The task is to find the strain along [111] under uniaxial stress that brings the density of Ge (diamond) to 5.24 g/cm³, within 0.01 g/cm³. Each run is a calculation with Tersoff in LAMMPS. Runs are possible only at the settings -2.4, -1.2, 0, +1.2 and +2.4 %.

At +1.2 %, the calculation gives 5.29 g/cm³. Physics helps here: stretching a crystal usually lowers its density. The current value is too high. So we move to +2.4 %. Its result is 5.24 g/cm³. The value matches the target within the tolerance. The search is complete after two runs.